Question: at which biaxial strain in the (001) plane does the volume per atom of Si4GeSn2C (Cm) come to 21.078 Å³, within 0.030 Å³? I answer it with r2SCAN calculations in GPAW. I can only run the calculation at -0.75, 0, +0.75 and +1.5 %.

I begin with 0 % and get 20.867 Å³.
So far the result is too low. I know that stretching a crystal usually gives it more volume. That points to +1.5 %, and there I got 21.276 Å³.
The last two points, joined by a straight line, put the target near +0.77 %. Closest available: +0.75 %. It gives 21.071 Å³.
This result is within the tolerance, so no further runs are needed.

The runs described above, in the order they were made:

```
strain (%),volume per atom (Å³)
0,20.867
1.5,21.276
0.75,21.071
```